Goal: a shear modulus of 54 GPa, within 2 GPa, among 11 crystals of space group Pm-3m. The shear modulus comes from SevenNet-0 calculations in SevenNet 0.13.0, one candidate at a time.

For each candidate, the table below lists the volume per atom from earlier calculations.

| candidate | volume per atom (Å³) |
|---|---|
| TiPd3Si8 | 16.76 |
| Fe13Si3 | 11.23 |
| RbNa3F4 | 16.42 |
| Lu3ZrS4 | 19.01 |
| Ba3GeO | 32.78 |
| V3CdN | 12.68 |
| Y3InP4 | 22.86 |
| Ca3SnSe | 31.86 |
| Mn4Co8PbSb3 | 13.70 |
| Zr3HfN4 | 12.15 |
| Ca3MgSe4 | 25.14 |

The choice is guided by earlier results for crystals of space group Pm-3m. In these, crystals with a larger volume per atom mostly have a lower shear modulus.

The first candidate is TiPd3Si8, and its shear modulus comes out as 2 GPa. Below target. The next choice is Fe13Si3, with a smaller volume per atom of 11.23 Å³, giving 54 GPa. This is the crystal that was looked for, so the search ends here.